For BiSbTe3 (single layer), the biaxial strain in its plane giving a maximum zone-centre phonon frequency without LO shift of 158 cm⁻¹, within 1 cm⁻¹, was sought. The runs used PET-OMAD-S in UPET. Runs were available for 0, +1.5, +3 and +6 %, and only for these.

A first run was made at 0 %. It gave 171 cm⁻¹.

With the first run at the end of the range and its value too high, only one direction was left to search. The run at +3 % followed and returned 158 cm⁻¹.

This was within the tolerance, and the search ended after two runs.